## Adjusting share of Zn replaced by Mg to reach a set lattice parameter a for Zn2CdO3 (R3)

Task: find the share of Zn replaced by Mg at which the lattice parameter a of Zn2CdO3 (R3) reaches 5.844 Å, within 0.006 Å. Calculations use PBEsol in SIESTA 5.4.2. Runs can only be made at the following settings: 0, 25, 50, 75 and 100 %.

A first run at 100 % gives a value of 5.867 Å. Setting 75 % was chosen next. The first run, at the end of the available range, had given a value above the target, which leaves only settings on one side. The run with 75 % gives 5.840 Å. This is within tolerance of the target, and the search ends.